For ZrTi2VSi4 (Pmmm), the pressure is varied until the mean nearest-neighbour distance reaches 2.5708 Å, within 0.0020 Å. Each value comes from r2SCAN in the unnamed plane-wave code. The calculations can be run at 0, 3, 6 and 12 GPa and at no other settings.

Starting at 0 GPa, the result is 2.5806 Å. The value so far is too high. Since pressure usually brings the atoms closer together, the next setting is 3 GPa, which gives 2.5698 Å.

That is close enough to the target of 2.5708 Å, and no further runs are needed. Between the runs, exactly 2.5708 Å corresponds to about 2.72 GPa.